We want the biaxial strain in the (0001) plane that brings the density of Y2GaInO6 (P-6m2) to 5.72 g/cm³, give or take 0.01 g/cm³. Calculations with PBEsol, run in VASP 6.6.1, are used to find it. For reference, the available settings are -2, -1, 0, +1 and +2 %, and no others.

The first run, at +2 %, gives 5.68 g/cm³. +1 % was chosen next because stretching a crystal usually lowers its density and the last value was too low. It comes out at 5.73 g/cm³. This meets the target of 5.72 g/cm³ to within the tolerance, and the search ends. Between the runs, an interpolation puts the exact value of 5.72 g/cm³ at about +1.20 %.